Screening of crystals that contain selenium for a given maximum zone-centre phonon frequency without LO shift

Which of 14 crystals that contain selenium has a maximum zone-centre phonon frequency without LO shift of 241.75 cm⁻¹, within 10.00 cm⁻¹? Candidates are run in turn with LDA in GPAW.

The table below gives the mean atomic mass of every candidate, known in advance.

| candidate | structure | mean atomic mass (u) |
|---|---|---|
| CsNaMgSe2 | P-4m2 | 67.63 |
| Zn2SeS | P-4m2 | 60.45 |
| Cd2SeS | P4/mmm | 83.96 |
| SiSe2 | I-42d | 62.01 |
| GaInSeS | P6_3mc | 73.89 |
| ZnHgSe2 | P-4m2 | 105.98 |
| Ga2In2Te3Se | Fmm2 | 103.86 |
| CeSeO | half-Heusler | 78.36 |
| Sc2Se3 | P-3m1 | 65.37 |
| LiGaSe2 | I-42d | 58.65 |
| NaCuSe | P4/nmm | 55.17 |
| CuBSe2 | P3m1 | 58.07 |
| Cd2SeS | P-4m2 | 83.96 |
| PtPbTeSe | R3m | 152.21 |

The choice of candidates follows a trend seen earlier for crystals that contain selenium. Where the mean atomic mass is higher, the maximum zone-centre phonon frequency without LO shift is mostly lower.

GaInSeS is calculated first and gives 303.71 cm⁻¹.

The value exceeds the target. Next is Cd2SeS (P-4m2), which has a higher mean atomic mass (83.96 u). Result: 263.56 cm⁻¹.

Too high. Moving to a higher mean atomic mass, Ga2In2Te3Se (103.86 u) is calculated and yields 250.24 cm⁻¹.

That matches the target of 241.75 cm⁻¹, so this crystal is the one sought. The search is complete after three runs.